Dependence of the lattice parameter b of ZrTa3Si4 (Pmm2) on pressure

For ZrTa3Si4 (Pmm2), the pressure was sought at which the lattice parameter b equalled 7.4349 Å to within 0.0070 Å. The lattice parameter b was calculated with LDA using VASP 6.6.1. Runs were possible only at the following settings: 0, 4, 8 and 12 GPa.

The first run, at 12 GPa, gave 7.4224 Å. The current value was too low, and because pressure usually shortens the lattice parameters, the search turned to the side this implied. At 8 GPa the result was 7.4558 Å. The search ended without a setting inside the tolerance. Results at the adjacent settings 8 GPa and 12 GPa bracketed the target of 7.4349 Å, with 12 GPa the closer at 7.4224 Å. Interpolating linearly, the target would have been reached at roughly 10.5 GPa.